## Tuning the density of Al3Ga2In3N8 (P3m1) by strain along [11-20] under uniaxial stress

The question is which strain along [11-20] under uniaxial stress brings the density of Al3Ga2In3N8 (P3m1) to 5.52 g/cm³, within 0.01 g/cm³. Each run uses PBE in VASP. The search is limited to runs at -2.4, -1.2, 0, +1.2 and +2.4 %.

Starting at 0 % gives 5.45 g/cm³. The current value is too low. As stretching a crystal usually lowers its density, the search steps to -1.2 % and obtains 5.48 g/cm³.

On a straight line through the last two points, the target lies at about -2.8 %. A run at the nearest setting, -2.4 %, gives 5.52 g/cm³. This is within tolerance of the target, 5.52 g/cm³, and the search ends after three runs.